# Tuning the mean nearest-neighbour distance of PdSeS (P2_1/c) by share of Pd replaced by Pt

Using VASP with PBEsol, I looked for the share of Pd replaced by Pt at which the mean nearest-neighbour distance of PdSeS (P2_1/c) came to 2.291 Å, allowing a deviation of 0.001 Å. The set of settings open to calculation was 0, 25, 50, 75 and 100 %, and nothing else.

I started at 25 %, which gave 2.280 Å. Too low, and one point was not enough to know the direction. A second run at 75 % gave 2.287 Å.

Still not far enough, though the direction was right, so I continued to 100 %. That gave 2.291 Å. Since that was close enough to 2.291 Å, no further runs were needed.